# Finding the biaxial strain in the (001) plane that gives Si3SnO8 (Cmmm) a chosen density

The question here is at which biaxial strain in the (001) plane the density of Si3SnO8 (Cmmm) reaches 5.023 g/cm³, to within 0.010 g/cm³. We answer it with PET-OMat-S calculations in UPET. Only the settings -1, 0, +1 and +2 % are available for runs.

The first run, at +2 %, gives 4.885 g/cm³.
The current value is too low. It is known that stretching a crystal usually lowers its density, so +1 % is the sensible next step. The run at +1 % gives 4.957 g/cm³.
On a straight line through the two most recent points, the target would be met at about +0.1 %. The closest available setting, 0 %, gives 5.029 g/cm³.
That is within the tolerance, and the search is complete.

The table below lists every run described above, in the order they were carried out.

| strain (%) | density (g/cm³) |
|---|---|
| 2 | 4.885 |
| 1 | 4.957 |
| 0 | 5.029 |